Screening crystals that contain palladium for a target minimum direct gap

Which of 11 crystals that contain palladium has a minimum direct gap of 4.49 eV, within 0.10 eV? We calculate the minimum direct gap one candidate at a time with HSE06@PBE in GPAW. The structures used here were obtained from an earlier relaxation with PBEsol. For all candidates, the mean atomic mass is available beforehand:

| candidate | structure | mean atomic mass (u) |
|---|---|---|
| Ca4PdS6 | R-3c | 41.7 |
| Ca4PdO6 | R-3c | 33.0 |
| CaPdF6 | R-3 | 32.6 |
| Cs2PdI6 | I4/mmm | 126.0 |
| Cs4PdPtC4 | P-3m1 | 88.1 |
| Cs2PdC2 | P-3m1 | 79.3 |
| ZnPdF6 | R-3 | 35.7 |
| PdF4 | I4_1md | 36.5 |
| K2PdCl4 | P4/mmm | 46.6 |
| Na2PdF6 | Fm-3m | 29.6 |
| Na2PdC2 | P-3m1 | 35.3 |

The choice of the next candidate follows a trend seen in earlier results for crystals that contain palladium: a higher mean atomic mass mostly accompanies a smaller minimum direct gap.

For Cs2PdC2, the first candidate, the minimum direct gap comes out as 2.75 eV.

The value is too low. Next comes CaPdF6, with a lower mean atomic mass of 32.6 u, giving 4.51 eV.

No further candidates need to be examined, since this crystal meets the tolerance.